Adjustment of biaxial strain in its plane to reach the required effective electron mass of MoO3 (single layer)

At which biaxial strain in its plane does the effective electron mass of MoO3 (single layer) come to 0.623 mₑ, within 0.020 mₑ? PBEsol calculations in VASP were used to find out. Runs were possible only at 0, +0.75, +1.5 and +3 %.

Run one was done at 0 % and gave 0.574 mₑ. The initial setting was at one end of the range, and the result was too low. All remaining candidates lay on one side of it. The next run used +1.5 % and gave 0.763 mₑ.

The target lay between the results at 0 % and +1.5 %, so +0.75 % was run next. It gave 0.632 mₑ. The tolerance was met, and the search ended here. Interpolation between the runs placed the exact value of 0.623 mₑ at about +0.634 %.